The question is at which biaxial strain in the (0001) plane the mean nearest-neighbour distance of Bi6Te5Se (P3m1) reaches 3.0652 Å, within 0.0010 Å. We answer it with PBE+D3(BJ) calculations in VASP. Any run has to use one of -3, -2, -1 and 0 %. Settings in between are not available.

The first calculation is at 0 %, and it gives 3.0822 Å. The current value is too high, and stretching a crystal usually moves its atoms apart. So the next run uses −1 %. The result is 3.0738 Å. The linear estimate from the last two runs is about −2.0 %. The nearest setting we can use is −2 %: 3.0656 Å. That lands within the tolerance around the target 3.0652 Å, and we stop.

All the runs so far appear below, from first to last.

```
strain (%)  mean nearest-neighbour distance (Å)
0                                        3.0822
−1                                       3.0738
−2                                       3.0656
```